Formation energy search among crystals that contain lutetium

Task: find which of 13 crystals that contain lutetium has a formation energy of -2.265 eV/atom, within 0.090 eV/atom. Formation energy calculated one candidate at a time with PBE+D3(BJ) in VASP 6.6.1.

Table of candidates with mean atomic mass, known in advance:

| candidate | structure | mean atomic mass (u) |
|---|---|---|
| LuBiS2O | P4/nmm | 93 |
| LuTe | NiAs type | 151 |
| LuTaSe2S2 | Pm | 96 |
| LuScCl6 | R3 | 54 |
| LuNbSe6 | Pm | 93 |
| LuAgTeSe | R3m | 122 |
| LuVAs2Cl2 | Pm | 74 |
| LuIn2Bi2As | P-6m2 | 150 |
| LuAsTe2Se2 | P-6m2 | 111 |
| LuScI2O2 | P4mm | 84 |
| LuTaCl8 | P2 | 64 |
| LuScBr2O2 | P4mm | 69 |
| LuS | NiAs type | 104 |

The choice of candidates relies on earlier results for crystals that contain lutetium, in which a higher mean atomic mass has mostly come with a higher formation energy. Start with LuTaCl8: -1.758 eV/atom. Too high, so the search moves to a lower mean atomic mass. LuScCl6, with 54 u, gives -2.321 eV/atom. Accepted as the crystal looked for. Total: two runs.